Finding the biaxial strain in the (001) plane that gives TiWO4 (Cmmm) a chosen in-plane stress

We want to find the biaxial strain in the (001) plane at which the in-plane stress of TiWO4 (Cmmm) reaches -6.91 GPa, within 0.60 GPa. To answer this, we run PBEsol calculations in Quantum ESPRESSO 7.5. We are restricted here to a fixed set of settings, namely -1.5, -0.75, +0.75 and +1.5 %.

The first run, at +0.75 %, gives 3.22 GPa. We know that more stretching needs more tensile stress. With the current value too high, this points to -0.75 % as the next setting, and the run there gives -3.25 GPa. Fitting a straight line to the last two points, we expect the target at roughly -1.60 %. The closest available choice, -1.5 %, yields -6.51 GPa. This is within the tolerance, so the search ends here.